**Finding the pressure that gives BiO2 (P4_2/mnm) a chosen mean nearest-neighbour distance**

For BiO2 (P4_2/mnm) we are looking for the pressure that gives a mean nearest-neighbour distance of 2.17 Å, with a tolerance of 0.01 Å. The calculations use r2SCAN in GPAW 26.7.0. Keep in mind that runs are possible only at 0, 2, 4 and 8 GPa, and at no other setting.

We begin at 0 GPa, which gives 2.22 Å. Here the physics tells us where to go: pressure usually brings the atoms closer together. Our value is too high, so we step to 2 GPa and get 2.20 Å. If we draw a straight line through the last two points, it hits the target near 5.0 GPa. So we run at 4 GPa, the closest available setting, and get 2.19 Å. A straight line through the last two runs reaches the target at about 8.0 GPa. The nearest setting we can use is 8 GPa, and it gives 2.17 Å. Close enough, so no further runs are needed.

Every run mentioned so far appears in the table below, earliest first.

```
pressure (GPa)  mean nearest-neighbour distance (Å)
0                                              2.22
2                                              2.20
4                                              2.19
8                                              2.17
```